This brief looks among 11 crystals of three elements for one with a maximum atomic spin moment of 1.83 μB, with a tolerance of 0.20 μB. Runs use PBE+U in VASP 6.6.1, one candidate at a time.

Earlier calculations give the volume per atom of each candidate:

```
candidate            volume per atom (Å³)
GdMg2Ag9 (P6_3/mmc)                 20.36
CrCu8O6 (P6_3cm)                    12.76
NiCu3O4 (Pmn2_1)                    11.62
EuGaSn (Cmcm)                       28.08
NiSnO3 (R-3)                        11.54
EuIr9P5 (P6_3/mmc)                  16.60
GdAuAs (Pnma)                       21.72
RbCo2O3 (R-3m)                      15.51
Fe2ReO6 (P4_2/mnm)                  10.97
Ca4CrO6 (C2/c)                      12.68
NaMn5O8 (Pmna)                      11.53
```

Guide for the choice: in earlier results for crystals of three elements, crystals with a larger volume per atom have mostly had a larger maximum atomic spin moment. Starting with Ca4CrO6, I obtain 2.05 μB. The result is above the target. Next is NiCu3O4, whose volume per atom is smaller at 11.62 Å³. It gives 1.88 μB. NiCu3O4 gives 1.88 μB, close enough to 1.83 μB. That took two runs in all.